Matching a target maximum zone-centre phonon frequency without LO shift within crystals of space group Pa-3

Search among 13 crystals of space group Pa-3 for a maximum zone-centre phonon frequency without LO shift of 155 cm⁻¹ within 30 cm⁻¹, calculating one candidate at a time with r2SCAN in the unnamed code. Each candidate already has a calculated volume per atom, listed below.

| candidate | volume per atom (Å³) |
|---|---|
| RuSe2 | 17.7 |
| MgH2 | 9.1 |
| InSb | 32.1 |
| InN | 14.5 |
| CdO2 | 12.5 |
| AuSb2 | 25.5 |
| InP | 23.6 |
| SiO2 | 7.3 |
| RuS2 | 14.9 |
| HgO2 | 13.8 |
| GeN2 | 8.5 |
| PdSe2 | 20.2 |
| PtSb2 | 22.9 |

Earlier results for crystals of space group Pa-3 show that those with a larger volume per atom mostly have a lower maximum zone-centre phonon frequency without LO shift. This guides the choice.

1. The first candidate, RuS2, gives 430 cm⁻¹.
2. The result is too high, so PdSe2 follows, its volume per atom larger at 20.2 Å³. Result 230 cm⁻¹.
3. The last two results, joined by a straight line, reach the target at a volume per atom of approximately 22.2 Å³. The next candidate is therefore PtSb2 (22.9 Å³), giving 200 cm⁻¹.
4. By a straight line through the last two points, the target lies near 26.9 Å³ in volume per atom. AuSb2 (25.5 Å³) is nearest and gives 161 cm⁻¹.

This crystal lies within tolerance of the target, and the search is complete.